The question is at what biaxial strain in the (010) plane the strain normal to the plane of FeNiPdPt (Pmmm) reaches -0.94 %, to within 0.20 %. It is answered by calculations with LDA in SIESTA. Runs can only be done at -1.5, -0.75, +0.75 and +1.5 %. Nothing in between is available.

First run at +1.5 %: -1.82 %.

Because a crystal that is stretched in a plane usually gets thinner across it, and the current value is too low, -0.75 % is the setting to try next. It gives 0.89 %.

On a straight line through the last two results, the target would lie at about +0.77 %. The nearest setting to hand is +0.75 %. It gives -0.94 %.

This meets the target of -0.94 % to within the tolerance, and the search ends.